Search over share of Se replaced by S for a given volume per atom of Zn2AlAgSe4 (I-42m)

For Zn2AlAgSe4 (I-42m), we look for the share of Se replaced by S at which the volume per atom equals 20.30 Å³ within a tolerance of 0.20 Å³. The answer is found by running r2SCAN calculations in the unnamed plane-wave code at several settings. Calculations in this data set can be run only at 0, 25, 50, 75 and 100 %, and no intermediate settings are available.

At 25 %, the starting point, the calculation yields 22.78 Å³.

Being too high, this first value calls for a second run to find the direction. At 75 % the result is 21.14 Å³.

That step moved toward the target without reaching it. Going further in the same direction, the run at 100 % gives 20.38 Å³.

That result lies close enough to the target of 20.30 Å³, and no further runs were needed.